Let us find, among 12 crystals of space group F-43m that contain oxygen, one whose lattice parameter a is 8.2388 Å within 0.0200 Å. We calculate the candidates one by one with PET-OMAD-S in UPET 0.3.1. To guide the choice, we use the mean atomic mass, which is known for all candidates:

```
candidate	mean atomic mass (u)
BaLiLaTeO6	50.7
LaTiAlSnO6	42.8
BaSrHfNbO6	59.2
MgZnAl4O8	23.3
BaSrZrSnO6	53.1
KSrHfBiO6	61.0
K2GaBO4	27.8
CsRbW4O12	63.7
KCaNbWO6	45.2
KLaTiNbO6	41.5
KLaHfNbO6	54.5
TiSiO4	23.3
```

To choose the next candidate, we use a trend from earlier results for crystals of space group F-43m that contain oxygen: where the mean atomic mass is higher, the lattice parameter a is mostly larger too.

1. First up is KCaNbWO6, with a result of 7.9122 Å.
2. Being below the target, the result points to a higher mean atomic mass. For BaLiLaTeO6 (mean atomic mass 50.7 u), the calculation gave 8.0786 Å.
3. Using a linear estimate through the last two points, we aim for a mean atomic mass of about 56.0 u. That leads us to KLaHfNbO6, with 54.5 u, and the result is 8.1201 Å.
4. This is too low, so a crystal with a higher mean atomic mass is chosen next: BaSrHfNbO6, with a mean atomic mass of 59.2 u. It gives 8.1770 Å.
5. Since the result is too low, KSrHfBiO6 comes next. Its mean atomic mass of 61.0 u is higher. The calculation gives 8.2516 Å.

That matches the target of 8.2388 Å, so the search ends with this crystal.